The question is which of 13 films with (10-10) faces reaches an ionisation energy of 5.9 eV, within 0.1 eV. We answer it by calculating one candidate after the other with PBE in VASP. We start from values of band gap that were already calculated for every candidate:

| candidate | crystal structure | film | band gap (eV) |
|---|---|---|---|
| Al4GaN5(10-10) | – | 14 Å, Ga at the surface | 2.44 |
| CuCl(10-10) | wurtzite | 10.0 Å | 1.28 |
| In2AsP(10-10) | – | 8 Å, P at the surface | 0.98 |
| PbS(10-10) | P6_3mc | 7.1 Å | 0.94 |
| Ga5InAs3P3(10-10) | P31m | 18.1 Å | 0.92 |
| SnPb2Te2Se(10-10) | P-3m1 | 7.8 Å | 0.69 |
| In6Sb3AsP2(10-10) | P31m | 13.4 Å | 0.44 |
| BN(10-10) | wurtzite | 8.9 Å | 3.75 |
| AlGa5N6(10-10) | P31m | 14.4 Å | 1.94 |
| PtTe2(10-10) | CdI2 type | 3.5 Å | 0.41 |
| Ga3InN4(10-10) | – | 11 Å, In at the surface | 0.39 |
| InP(10-10) | wurtzite | 3.6 Å | 1.69 |
| Rb2SnF6(10-10) | P-3m1 | 16.1 Å | 5.13 |

For films with (10-10) faces, earlier results suggest that band gap and ionisation energy mostly rise together. A candidate with a larger band gap is therefore likely to have a higher ionisation energy, and we choose accordingly.

Starting with Ga5InAs3P3(10-10), we obtain 4.9 eV.

The value lies below the target. Moving to a larger band gap, we calculate Al4GaN5(10-10), whose band gap is 2.44 eV, and get 5.9 eV.

This crystal meets the requirement, which completes the search.